The density of Cd4Te2SeS (P3m1) as a function of strain along [0001] under uniaxial stress

For Cd4Te2SeS (P3m1), we search for the strain along [0001] under uniaxial stress that gives a density of 5.577 g/cm³ within 0.004 g/cm³. The runs use PBEsol in VASP 6.6.1. Calculations are available only at -2, -1, 0, +1 and +2 %.

The first run, at 0 %, gives 5.605 g/cm³.

The value so far is too high. Since stretching a crystal usually lowers its density, the next run uses +2 %. It gives 5.565 g/cm³.

A straight line through the last two points meets the target near +1.4 %. We take +1 %, the nearest setting, which gives 5.585 g/cm³.

No setting meets the tolerance. The target of 5.577 g/cm³ lies between the results for +1 % and +2 %, two neighbouring settings. The closer one is +1 %, with 5.585 g/cm³. A straight line between the two results reaches the target near +1.4 %.

The table below lists all runs in the order in which they were made.

| strain (%) | density (g/cm³) |
|---|---|
| 0 | 5.605 |
| 2 | 5.565 |
| 1 | 5.585 |